We searched for the pressure at which the electron mean free path at 300 K of SnAs (rock salt) equals 11.2 nm to within 0.3 nm. All runs used r2SCAN as implemented in the unnamed code. The accessible settings are restricted to 0, 1.5, 3 and 4.5 GPa.

The first run, at 1.5 GPa, gave 11.7 nm.

The value was too high, but one run cannot show the direction. We therefore ran a second calculation at 4.5 GPa and obtained 14.3 nm.

The last run moved away from the target, so we went to the opposite side, at 0 GPa. This gave 10.3 nm.

The search ends without a suitable setting. The neighbouring settings 0 GPa and 1.5 GPa bracket the target of 11.2 nm. Both results lie outside the tolerance. The nearer result is 11.7 nm, obtained at 1.5 GPa. Linear interpolation places the target at about 1.0 GPa.